This search uses PBEsol in Quantum ESPRESSO to find the biaxial strain in the (001) plane at which AlIn3N4 (Pc) reaches a density of 6.294 g/cm³ within 0.010 g/cm³. The calculations can only be run at the following settings: -1, 0, +1 and +2 %.

Our first calculation is at -1 %. The result is 6.410 g/cm³. The result so far is too high. Since stretching a crystal usually lowers its density, the next setting should lie on the side that corrects this, so we ran +1 %, which gave 6.264 g/cm³. At -1 % we were on one side of the target and at +1 % on the other. The next run, at 0 %, sits between the two and gives 6.337 g/cm³. Neither 0 % nor +1 % gives a result within the tolerance, although the target of 6.294 g/cm³ lies between them and they are neighbours among the available settings. We therefore take +1 % as the closest, with 6.264 g/cm³. If the result changed linearly between the two, the target would be reached at about +0.6 %.